Target: a band gap of 0.47 eV for GeTe (R3m), to within 0.01 eV, by varying the biaxial strain in the (0001) plane. Calculations were done with WC in FLEUR. The geometries used here come from an earlier relaxation with PBEsol. Only -1.6, -0.8, 0, +0.8 and +1.6 % can be used as settings for the runs.

A first calculation at 0 % yields 0.41 eV. The value is below the target. With only one point the direction is unclear, so a second run at +1.6 % was made, giving 0.49 eV.

Since 0 % and +1.6 % bracket the target, the next run is at +0.8 %, which gives 0.47 eV. That is within the tolerance of the target, so the search stops here.